Which of these 12 crystals of four elements has a volume per atom of 31.3 Å³, within 0.8 Å³? To find out, we calculate the volume per atom candidate by candidate, with PBE in the unnamed plane-wave code.

The following table shows the mean atomic mass for all candidates, taken as known.

| candidate | structure | mean atomic mass (u) |
|---|---|---|
| CaSnB2O6 | R-3 | 27.6 |
| NbCo3Ru3Mo | Pm | 83.6 |
| IrRu7Si6Ge2 | Pm | 75.8 |
| In7Sb3As3P | P1 | 101.8 |
| SrZrAg2Te4 | Cmm2 | 113.1 |
| Ca2TaAlO6 | P4/mmm | 38.4 |
| GaInCu2O4 | P-6m2 | 47.0 |
| CdPb2Te2Se | P-3m1 | 143.5 |
| TiTaRu2Si4 | P2/m | 67.9 |
| LiTi2BiO6 | P4/mmm | 40.8 |
| Na2NbSbO6 | R-3 | 35.7 |
| AlIn5Sb4N2 | Pm | 93.0 |

The choice is guided by what earlier results show for crystals of four elements. Within this group, a higher mean atomic mass mostly comes with a larger volume per atom.

The first candidate is Na2NbSbO6, and its volume per atom comes out as 12.1 Å³. Since the value is too low, the next candidate should have a higher mean atomic mass. We take SrZrAg2Te4, with 113.1 u, which gives 32.8 Å³. A linear estimate gives a mean atomic mass of about 107.5 u. Among the remaining candidates, In7Sb3As3P comes closest at 101.8 u. It gives 31.9 Å³. With this, the target of 31.3 Å³ is met, and the search among the crystals ends.